Tuning the band gap of Ca3SbN (Pm-3m) by strain along [001] under uniaxial stress

The question is which strain along [001] under uniaxial stress gives Ca3SbN (Pm-3m) a band gap of 1.112 eV, allowing a deviation of 0.006 eV. I answer it with VASP 6.6.1, at the HSE06 level. The structures used here had been relaxed beforehand with PBEsol, not with the method of the calculations themselves. For this question I am restricted to runs at 0, +1.2, +2.4 and +3.6 %.

The run at 0 % comes first and gives 1.123 eV. I began at an extreme setting, and the value came out too high. That leaves the settings on a single side, and of these I take +1.2 % next. The result is 1.093 eV. No available setting meets the target. The neighbouring settings 0 % and +1.2 % give results on either side of 1.112 eV, and neither is close enough. I report 0 % as the closest, with 1.123 eV, and estimate by linear interpolation that the target would be reached at about +0.4 %.